We look for the biaxial strain in the (110) plane that brings the mean nearest-neighbour distance of LaCuSeO (P4/nmm) to 2.4324 Å, with a tolerance of 0.0004 Å. The calculations use PET-MAD-S 1.6 as implemented in UPET 0.3.1. Runs are only possible at the following settings: -1.5, -1, -0.5 and 0 %.

The search begins at 0 %, with a result of 2.4405 Å. It is well established that stretching a crystal usually moves its atoms apart. With the current value too high, the sensible next choice is −1 %, and it yields 2.4353 Å. From a linear estimate based on the last two runs, the target lies at about −1.56 %. Running at −1.5 %, the nearest available setting, yields 2.4324 Å. That is within the tolerance, so the search stops here.